Picking a crystal by ionisation energy from among films with (110) faces

Our goal is to find, among 12 films with (110) faces, a crystal with an ionisation energy of 4.72 eV, to within 0.10 eV. The ionisation energy is calculated with PBE in the unnamed plane-wave code, one candidate at a time. Each candidate's band gap is already known from earlier calculations, and the table collects them:

```
candidate       crystal structure                     film  band gap (eV)
AlCuSe2(110)                I-42d                    4.0 Å            2.5
Ga5Bi2Sb3(110)                  –  11 Å, Bi at the surface            0.3
InSb(110)             zinc blende                    9.4 Å            0.7
ZrGeTe4(110)               Cmc2_1                    7.7 Å            0.4
LuVO4(110)               I4_1/amd                    5.0 Å            3.0
AlN(110)              zinc blende                   13.9 Å            2.7
MgSiP2(110)                 I-42d                   12.2 Å            1.2
GeO2(110)                  rutile                   12.7 Å            1.3
ZnCdSb4(110)                 F222                    4.6 Å            0.3
AgGaS2(110)                 I-42d                    4.1 Å            2.4
Y2Si2O7(110)                 C2/m                    5.4 Å            3.7
In2AsP(110)                 I-42d                   17.2 Å            0.6
```

Earlier results give a useful rule for films with (110) faces: where the band gap is larger, the ionisation energy is mostly higher as well. We let this guide the choice.

Starting with MgSiP2(110), the ionisation energy is 5.45 eV.

Too high. ZrGeTe4(110), whose band gap is 0.4 eV, is smaller in band gap and gives 4.72 eV.

This result is close enough to 4.72 eV, which makes it the crystal we were after.